The target is a density of 4.109 g/cm³ for AlGaSbP (Pmm2), within 0.004 g/cm³. We calculate with PET-OMat-S in UPET 0.3.1 to locate the strain along [010] under uniaxial stress that gives it. Runs are available at -3.6, -2.4, -1.2 and 0 % and at no other setting.

We start at -3.6 % and obtain 4.188 g/cm³. The value so far is too high. Since stretching a crystal usually lowers its density, the search moves to -1.2 %, which gives 4.134 g/cm³. The last two runs define a straight line that hits the target at about -0.1 %. We calculate at the nearest available setting, 0 %, which gives 4.107 g/cm³. This falls inside the tolerance, and no further run is needed.